The aim is a minimum direct gap of 1.13 eV (tolerance 0.02 eV) for H5C9Cl (P-1), to be reached by varying the pressure. Calculations use r2SCAN+D3(BJ) in the unnamed code. No setting other than 0, 2, 4 and 6 GPa can be sampled.

A first calculation at 0 GPa returns 1.27 eV.

The first run used a setting at one end of the available range and gave a value above the target, so only settings on one side remain. The next run, at 4 GPa, gives 1.01 eV.

Linear estimation from the two latest runs gives about 2.2 GPa. The nearest available setting is 2 GPa, which returns 1.12 eV.

The search is complete after three runs, since this value matches the target within the tolerance.

For reference, each run is listed below in order of execution.

\begin{tabular}{lr}
\hline
pressure (GPa) & minimum direct gap (eV) \\
\hline
0 & 1.27 \\
4 & 1.01 \\
2 & 1.12 \\
\hline
\end{tabular}